Calculations with PBE in SIESTA were used to find the strain along [010] under uniaxial stress that brought the volume per atom of Si2N2O (Cmc2_1) to 12.462 Å³, within 0.010 Å³. Only the settings 0, +1, +2 and +3 % were available for runs.

Started at 0 %. Result: 12.190 Å³.

The value so far was too low. Since stretching a crystal usually gives it more volume, the next run used +1 %, on the side this pointed to, and gave 12.285 Å³.

A linear estimate placed the target at about +2.9 %. The run was made at +3 % instead, as the nearest possible setting, and gave 12.456 Å³.

That met the target within the tolerance. The search was closed after three runs.